This search goes through 12 crystals that contain gallium to find a Young's modulus of 187.4 GPa within 5.0 GPa. The calculations use PET-MAD-S 1.6 in UPET, one candidate at a time. We list the mean nearest-neighbour distance of the candidates in the table below. The values are taken from earlier calculations.

| candidate | mean nearest-neighbour distance (Å) |
|---|---|
| Al3Ga3SbAs3P2 (Cm) | 2.4249 |
| Y4AlGa3N8 (P-4) | 2.0363 |
| Ga2CS (R3m) | 2.0644 |
| GaAuAsP (Pm) | 2.3769 |
| Ga3InSb2As2 (P3m1) | 2.5624 |
| GaIn6Te6Se (R3m) | 3.0428 |
| Ga3In2N5 (R3m) | 1.9925 |
| GaBSbN (Pmn2_1) | 1.8460 |
| AlGa2As2P (P3m1) | 2.4130 |
| Al2Ga3Sb3As2 (R3m) | 2.5452 |
| Ga2Au (antifluorite) | 2.6380 |
| SrAl2Ga2 (Imm2) | 2.7435 |

Earlier results are available for crystals that contain gallium. They show that the Young's modulus mostly falls as the mean nearest-neighbour distance rises, so a larger mean nearest-neighbour distance points to a lower Young's modulus. This guides the selection.

For Ga2Au, the first candidate, the Young's modulus is 52.9 GPa. The value lies below the target. The next choice is GaBSbN, with a smaller mean nearest-neighbour distance of 1.8460 Å. It gives 187.4 GPa. This crystal is the one that was sought. Its value matches the target of 187.4 GPa within the tolerance.